The task is to find, among 13 crystals that contain lithium, one with a maximum zone-centre phonon frequency without LO shift within 10 cm⁻¹ of 473 cm⁻¹. Each candidate requires a separate MACE-MPA-0 calculation in MACE.

Values of mean nearest-neighbour distance for the candidates, from earlier calculations:

```
candidate,mean nearest-neighbour distance (Å)
LiLu4AlTe8 (F-43m),2.80
Li9Si4 (P6_3/mmc),2.53
Na2Li2SeO (R3m),2.33
LiMgP (Pnma),2.56
LiLaCu4Ge4 (P4mm),2.57
LiScO2 (P-6m2),2.06
Li4Au2SiSn (R3m),2.63
Li8Te3O (Pm-3m),2.43
LiAg2Sb (Heusler),2.92
Li2TaOsS6 (R3),2.33
Li4Co3MoP4 (Amm2),2.37
LiOsSn2O6 (Fm-3m),2.10
LiIn7 (P-6m2),3.21
```

For crystals that contain lithium, earlier results indicate that the maximum zone-centre phonon frequency without LO shift is mostly lower where the mean nearest-neighbour distance is larger. The search uses this as a guide.

Calculation begins with LiOsSn2O6, which gives 732 cm⁻¹.

The value is above the target, which calls for a larger mean nearest-neighbour distance. LiLu4AlTe8, at 2.80 Å, gives 297 cm⁻¹.

A straight line through the last two results puts the target at a mean nearest-neighbour distance of about 2.52 Å. Of the crystals left, Li9Si4 comes nearest, with 2.53 Å, and gives 477 cm⁻¹.

This is the crystal sought. The search is complete after three runs.